# CdAg7 (Cmmm): biaxial strain in the (010) plane needed for a chosen density

The question is at which biaxial strain in the (010) plane the density of CdAg7 (Cmmm) comes to 10.507 g/cm³, within 0.010 g/cm³. It is settled by PBEsol calculations run in VASP 6.6.1. Possible settings: -2, -1, 0, +1 and +2 % only.

First run at 0 % gives 10.605 g/cm³.

Stretching a crystal usually lowers its density. With the current value too high, that points to +2 %, which gives 10.503 g/cm³.

Target reached within the tolerance after two runs, so no further runs are needed.